This search looks for the pressure that brings the band gap of Ba2HgB2O6 (R-3m) to 2.069 eV within 0.030 eV. All runs use PBE in SIESTA 5.4.2. Runs are possible at 0, 4, 8 and 12 GPa only, so the answer has to be one of these settings.

Starting at 4 GPa, the calculation gives 2.006 eV. Since the value is below the target and a single run gives no direction, a second run follows at 12 GPa, giving 2.220 eV. A straight line through the last two runs reaches the target at about 6.4 GPa. The nearest available setting is 8 GPa, which gives 2.138 eV. Between 4 GPa and 8 GPa, two neighbouring settings, the result passes through 2.069 eV, but neither one lies within the tolerance. The nearest result is 2.006 eV for 4 GPa. A straight line between them would reach the target at roughly 5.9 GPa.